This section searches 16 crystals that contain platinum for a formation energy of -0.4252 eV/atom, with a tolerance of 0.0200 eV/atom. Each candidate is calculated in turn with rev-vdW-DF2 using Quantum ESPRESSO. Each candidate's mean atomic mass is known in advance and appears in the following table.

| candidate | structure | mean atomic mass (u) |
|---|---|---|
| PtWTe4 | Cm | 148 |
| TiPtTe4 | P2/m | 126 |
| TiPt2Se3S3 | P3m1 | 86 |
| TaPtSe4 | P2/m | 115 |
| PtSn2Se4S2 | P3m1 | 90 |
| PtSnSe3S | C2/m | 97 |
| PtReSe4 | P2/m | 116 |
| TiPtSe4 | C2/m | 93 |
| TiPt2Te3Se3 | P3m1 | 118 |
| HfPt2SnSe8 | P2/m | 110 |
| PtSnS4 | P2/m | 74 |
| TaPt2Te3Se3 | P3m1 | 132 |
| PdPtSe3S | P2_1 | 95 |
| PtSn3SeS7 | P3m1 | 71 |
| TaPtS4 | P2/m | 84 |
| TaPtTe4 | P2/m | 148 |

Earlier results for crystals that contain platinum show that those with a higher mean atomic mass mostly have a higher formation energy. This guides the choice of candidates. First, TaPtSe4 is calculated, giving a formation energy of -0.4629 eV/atom. Too low a value calls for a higher mean atomic mass, so TiPt2Te3Se3 (118 u) follows. It gives -0.5121 eV/atom. Against the rule of thumb, the result for TiPt2Te3Se3 lies further from the target. The mean atomic mass alone does not determine the outcome, so the search proceeds. To raise the value, the next candidate is TiPtTe4, with a higher mean atomic mass of 126 u. Its result is -0.4294 eV/atom. This crystal fulfils the condition, which concludes the search.